For Ba2ZrSnO6 (P4/mmm), we look for the biaxial strain in the (110) plane that brings the minimum direct gap to 3.567 eV, allowing a tolerance of 0.030 eV. Each run is a PBEsol calculation in Quantum ESPRESSO. For this question, results are available only for 0, +1.2, +2.4 and +3.6 %.

The first run, at +3.6 %, gives 3.047 eV. Since the first run sat at an extreme setting and gave too low a value, only one direction is left to search. The next run used +1.2 %. It gave 3.373 eV. By a linear estimate through the last two runs, the target lies near −0.2 %. The run at 0 %, the nearest available setting, gives 3.552 eV. That lies close enough to the target of 3.567 eV, and the search is complete after three runs.